To find a maximum zone-centre phonon frequency without LO shift of 168.91 cm⁻¹ within 30.00 cm⁻¹ among 10 crystals of three elements, candidates are calculated one at a time with MACE-MPA-0+D3(BJ) in MACE 0.3.16.

The table lists the bulk modulus of each candidate from previous calculations.

```
candidate         bulk modulus (GPa)
ZnSnTe2 (R3m)                   28.1
Ga2TeSe (P-3m1)                 31.9
La2GeBr2 (R-3m)                 20.4
MgGeO3 (Pnma)                  197.5
TiSiO4 (F-43m)                 106.4
Al3AsP2 (I-4m2)                 99.4
Ga5InP6 (Cm)                    83.7
ZnSiO3 (Amm2)                  103.6
Al3Ga5Se8 (P3m1)                36.8
Ga2AsP (R3m)                    80.8
```

Earlier results for crystals of three elements show that those with a higher bulk modulus mostly have a higher maximum zone-centre phonon frequency without LO shift, which guides the choice.

For the first candidate, Ga2AsP, the maximum zone-centre phonon frequency without LO shift is 347.84 cm⁻¹.

A lower bulk modulus should lower the result, so Al3Ga5Se8 (36.8 GPa) is calculated next, giving 397.49 cm⁻¹.

Al3Ga5Se8 moved away from the target despite the rule of thumb, showing that the bulk modulus does not decide alone. The search continues. Since the result is too high, we turn to a lower bulk modulus and take La2GeBr2 (20.4 GPa). It gives 183.46 cm⁻¹.

This result is within tolerance of the target, so this is the crystal sought.